For Ni2Ge (P6_3/mmc), we search for the pressure that gives a lattice parameter a of 3.9555 Å within 0.0050 Å, using PBEsol in Quantum ESPRESSO. Runs exist only at the following settings: 0, 5, 10, 15 and 20 GPa.

We start at 0 GPa and obtain 3.9715 Å. The current value is too high, and pressure usually shortens the lattice parameters. The search therefore continues with 10 GPa, where it finds 3.9199 Å. A linear estimate from the last two runs puts the target near 3.1 GPa. We run at 5 GPa, the closest setting available, and obtain 3.9445 Å. No setting meets the target. The results at 0 GPa and 5 GPa, two neighbouring settings, bracket 3.9555 Å, but neither lies within the tolerance. The closest is 5 GPa, with 3.9445 Å, and a straight line between the two results reaches the target at about 3.0 GPa.

The following table records all runs from this section in the order they ran.

\begin{tabular}{lr}
\hline
pressure (GPa) & a (Å) \\
\hline
0 & 3.9715 \\
10 & 3.9199 \\
5 & 3.9445 \\
\hline
\end{tabular}